## The volume per atom of crystals that contain magnesium and the search for a target value

The search is among 11 crystals that contain magnesium. The target is a volume per atom of 11.40 Å³, within 0.60 Å³. Calculations are made singly, with r2SCAN+SOC in VASP.

For each candidate, the mean atomic mass is known in advance. The values are as follows.

| candidate | structure | mean atomic mass (u) |
|---|---|---|
| MgSc | CsCl type | 34.63 |
| MgHf | R-3m | 101.40 |
| Mg2Sn | antifluorite | 55.77 |
| Sr3MgO4 | Pm-3m | 43.90 |
| MgSn | R-3m | 71.51 |
| MgCd4Te3Se2 | I-4m2 | 101.47 |
| Mg2HgTe2Se | I-4m2 | 97.23 |
| MgO | wurtzite | 20.15 |
| Mg2Si | antifluorite | 25.56 |
| MgPb4Te3Se2 | I-4m2 | 139.38 |
| Mg2Pb | antifluorite | 85.27 |

Among crystals that contain magnesium, a higher mean atomic mass has mostly been found together with a larger volume per atom. The choice of candidates is guided by this. The first choice is MgHf, with a result of 21.75 Å³. The result is too high. A lower mean atomic mass is therefore sought. Mg2Sn is chosen (55.77 u), and it gives 25.84 Å³. The rule of thumb fails for Mg2Sn. Its result lies further from the target. The mean atomic mass alone is not enough. The search proceeds. With the result too high, the next choice is MgO, which has a lower mean atomic mass (20.15 u). The calculation gives 11.74 Å³. This crystal meets the requirement. The search is finished after three runs.